At which biaxial strain in the (001) plane does the density of TaC (rock salt) reach 14.43 g/cm³, within 0.04 g/cm³? PBEsol calculations in VASP 6.6.1 answer this. No setting other than -1.6, -0.8, 0, +0.8 and +1.6 % can be run.

A first calculation at 0 % returns 14.61 g/cm³. The current value is too high, and stretching a crystal usually lowers its density. This points to +0.8 % as the next setting. It gives 14.41 g/cm³. This is within the tolerance, so the search ends.